Task: among 8 crystals of space group P4/mmm, find one with a density of 19.56 g/cm³ ± 0.60 g/cm³. Candidates are calculated one by one with LDA in Quantum ESPRESSO. Candidates and their mean atomic masses, known in advance:

| candidate | mean atomic mass (u) |
|---|---|
| TaAu3 | 192.96 |
| InAgO | 79.56 |
| BaMgO2 | 48.41 |
| ScAlN2 | 24.99 |
| B2PN | 16.65 |
| TaAl2Cu | 74.61 |
| Pt3Ru | 171.58 |
| KLaTi2O6 | 36.97 |

For crystals of space group P4/mmm, a higher mean atomic mass has mostly been found together with a higher density in earlier results. The next candidate was selected on this basis.

B2PN is calculated first: 3.51 g/cm³. Since the result is too low, TaAu3 follows, its mean atomic mass being higher at 192.96 u. It gives 19.38 g/cm³. The crystal sought is therefore this one. No further candidates were examined.